At which biaxial strain in the (001) plane does the mean nearest-neighbour distance of Si3GeO8 (Pmmm) come to 1.8201 Å, within 0.0020 Å? We answer this with calculations using PBEsol in VASP. The setup permits runs at 0, +0.8, +1.6 and +2.4 %. No intermediate or further settings enter the calculation.

The first run, at +1.6 %, gives 1.8084 Å. The current value is too low. Since stretching a crystal usually moves its atoms apart, the search moves to +2.4 %, which gives 1.8189 Å. This lies within the tolerance, and the search ends after two runs.